To find the share of K replaced by Na that gives KAu2 (P6_3/mmc) a mean nearest-neighbour distance of 3.069 Å within 0.005 Å, I ran a series of PBE calculations with GPAW 26.7.0. I could run the calculations only at the following settings: 0, 25, 50, 75 and 100 %.

The starting point was 75 %, where the value came out as 2.979 Å. The value was too low. Since one run alone does not indicate the direction, a second run followed at 25 %, giving 3.039 Å. The last two runs, joined by a straight line, point to about 0 %. I therefore calculated at 0 % and obtained 3.068 Å. With this value inside the tolerance, I ended the search, having made three runs.